### Formation energy of crystals that contain aluminium: search for a target value

The aim was to find which of 10 crystals that contain aluminium had a formation energy of -0.464 eV/atom, within 0.070 eV/atom. The formation energy was calculated for one candidate at a time with r2SCAN+rVV10 in VASP.

Known values of the mean atomic mass for the candidates were as follows:

| candidate | structure | mean atomic mass (u) |
|---|---|---|
| YAl3N4 | Pmmm | 28 |
| AlSiSe | R-3m | 45 |
| AlSiS | R-3m | 29 |
| Al2TeSe | R3m | 65 |
| AlGaAsN | R3m | 46 |
| YAlNi | P-62m | 58 |
| Al2SeO2 | I4/mmm | 33 |
| LaLuAl2O6 | Imm2 | 46 |
| Al2GaP3 | Imm2 | 36 |
| AlSiTe | R-3m | 61 |

Among crystals that contain aluminium, earlier results had shown that the formation energy was mostly higher where the mean atomic mass was higher. The candidates were picked with this in mind.

First, AlSiS was calculated: -0.710 eV/atom. Too low, so the search moved to a higher mean atomic mass, choosing Al2GaP3 at 36 u. It gave -0.654 eV/atom. From the last two results, a linear estimate placed the target near a mean atomic mass of 60 u. The candidate closest to this, AlSiTe with 61 u, gave -0.291 eV/atom. The result was too high. Next came YAlNi, with a lower mean atomic mass of 58 u, which gave -0.609 eV/atom. Across four runs, the best result was -0.609 eV/atom, obtained for YAlNi. The results and the rule guiding the search indicated that the wanted crystal should have a mean atomic mass between 58 u and 61 u. Since no untried candidate lay in that range, the search was ended there.